At which share of Si replaced by C does the formation energy of Si3GeSn2N8 (Pm) come to 0.626 eV/atom, within 0.060 eV/atom? This is determined with PET-OMat-S+D3(BJ) in UPET 0.3.1. Calculations are available only at 0, 33.3, 66.7 and 100 %.

The calculation at 33.3 % comes first and gives -0.159 eV/atom.

Too low, but with one run the direction is unknown. A second run at 100 % gives 0.585 eV/atom. This lies within tolerance, so the search stops after two runs.